Here the task is to find, among 9 single layers, a crystal with an ionisation energy of 5.90 eV, within 0.07 eV. The ionisation energy is calculated in VASP with optB86b-vdW, candidate by candidate.

The band gap of every candidate is known from previous calculations and is collected in the following table.

| candidate | band gap (eV) |
|---|---|
| SnSe | 0.87 |
| InSe | 1.57 |
| SnS | 1.36 |
| GeSe | 1.07 |
| BP | 0.94 |
| MoS2 | 1.76 |
| BN | 4.24 |
| InBiTeSe2 | 0.42 |
| SnTe | 0.67 |

The choice of candidates rests on earlier results for single layers: in these, a larger band gap usually comes with a higher ionisation energy. The search starts with GeSe, which gives 4.58 eV. The result is too low. The next candidate therefore has a larger band gap: BN, at 4.24 eV, which gives 5.94 eV. The value matches 5.90 eV within the tolerance, so this is the crystal sought.